We look for the pressure at which KNa2CuO2 (I4mm) has a minimum direct gap of 2.679 eV. A difference of 0.009 eV is allowed. The runs use r2SCAN in GPAW. We can only run the calculation at 0, 4, 8 and 12 GPa. No other settings are available.

Our first calculation is at 0 GPa. It yields 2.347 eV.

The first run already sat at an end of the range and came out too low. So the search can only move in one direction. We try 8 GPa next. It gives 2.701 eV.

Since the target falls between the results at 0 GPa and 8 GPa, we go to 4 GPa. There we obtain 2.679 eV.

This is close enough to 2.679 eV. The search ends after three runs.